Which of these 14 tantalum-doped crystals reaches a substitution energy of 1.60 eV, to within 0.09 eV? To find out, we run PET-OMat-S calculations in UPET 0.3.1, one crystal after another.

The table below lists the change in volume per atom of each candidate, taken from earlier calculations.

```
candidate   crystal structure                      defect  change in volume (%)
Zr5Si3               P6_3/mcm  Ta-doped, cell of 32 atoms                  −0.9
ZrHf3O8                 P-4m2  Ta-doped, cell of 48 atoms                  −0.8
ZrHfTiN3                 P3m1  Ta-doped, cell of 24 atoms                  −1.1
RuTe2                    Pnnm  Ta-doped, cell of 24 atoms                   2.5
BaSrTi2O6                Amm2  Ta-doped, cell of 30 atoms                  −0.2
Hf2Nb2CN3                  Pm  Ta-doped, cell of 32 atoms                  −0.2
Ba2ZrTiO6                P4mm  Ta-doped, cell of 40 atoms                   0.6
NbSi2                  P6_422  Ta-doped, cell of 27 atoms                  −0.1
TiNbCo6                P4/mmm  Ta-doped, cell of 32 atoms                  −0.1
Nb                        bcc  Ta-doped, cell of 32 atoms                   0.0
NbC                 rock salt  Ta-doped, cell of 32 atoms                  −0.1
ZrHfSiGeO8                I-4  Ta-doped, cell of 48 atoms                  −1.0
ZrN                 rock salt  Ta-doped, cell of 54 atoms                  −0.5
Nb3Pt                   Pm-3n  Ta-doped, cell of 32 atoms                   0.0
```

The search draws on a trend seen in earlier results for tantalum-doped crystals: a larger change in volume per atom mostly comes with a lower substitution energy.

The first candidate is Ta-doped Zr5Si3, and its substitution energy comes out at 0.25 eV.

Below target. Going to a smaller change in volume per atom, we calculate Ta-doped ZrHfTiN3 (−1.1 %) and get 1.64 eV.

This crystal meets the target within the tolerance. The search took two runs in total.